# Selecting a crystal with a prescribed volume per atom from crystals of three elements

Among 10 crystals of three elements, the aim is to find one whose volume per atom equals 27.87 Å³ to within 0.70 Å³. Candidates are calculated one after another with r2SCAN+SOC in VASP. The mean atomic mass of each candidate is already known and is listed below.

| candidate | structure | mean atomic mass (u) |
|---|---|---|
| Sr3CdO4 | Pm-3m | 55 |
| Al2CuRu | P4/mmm | 55 |
| SiSnC2 | P-4m2 | 43 |
| KSbF6 | Fm-3m | 34 |
| Ca2OsH6 | Fm-3m | 31 |
| HfMoN2 | P-6m2 | 76 |
| GaInSe3 | R32 | 84 |
| SiGeSn2 | P-4m2 | 85 |
| Pb2SeS | P4/mmm | 131 |
| PbTiO3 | P4mm | 61 |

Among crystals of three elements, a higher mean atomic mass mostly goes with a larger volume per atom, according to earlier results. The search makes use of this. For Al2CuRu, the first candidate, the calculation gives 13.14 Å³. To raise the value, the next candidate is Pb2SeS, with a higher mean atomic mass of 131 u. Its result is 27.80 Å³. This crystal matches the target 27.87 Å³, so the search stops here after two runs.